The question is which of 14 crystals that contain sulfur has a mean nearest-neighbour distance of 2.89 Å, within 0.03 Å. We calculate the mean nearest-neighbour distance one candidate at a time with r2SCAN+D3(BJ) in VASP.

For reference, the known values of mean atomic mass are:

```
candidate   structure  mean atomic mass (u)
CuS              Pmmn                    48
Sc2Te2S            Cm                    75
Mo2SeS3            Cm                    61
Zr2HfSe3S3       P3m1                    77
VSnSe2S2         P3m1                    65
BiSI             Pnma                   123
NbS2             R-3m                    52
TeH2C6S2I2        P-1                    40
TaMoSe2S2        P3m1                    83
HfPtS4           C2/m                    84
ZrHfSe3S           Cm                    90
Bi8Se3S          P3m1                   162
Bi2TeSeS         C2/m                   131
In4SeS3            P1                    79
```

The choice is guided by earlier results for crystals that contain sulfur, where a higher mean atomic mass usually came with a larger mean nearest-neighbour distance.

Starting with Zr2HfSe3S3, we get a mean nearest-neighbour distance of 2.60 Å. Too low. Next is ZrHfSe3S, whose mean atomic mass is higher at 90 u, and it gives 2.61 Å. Since the value is too low, we try BiSI, which has a higher mean atomic mass of 123 u. Result: 2.80 Å. Linear estimate from the last two results: a mean atomic mass of about 139 u. Among the candidates left, Bi2TeSeS is closest (131 u) and gives 2.90 Å. The search is done, since this crystal is the match. Total: four runs.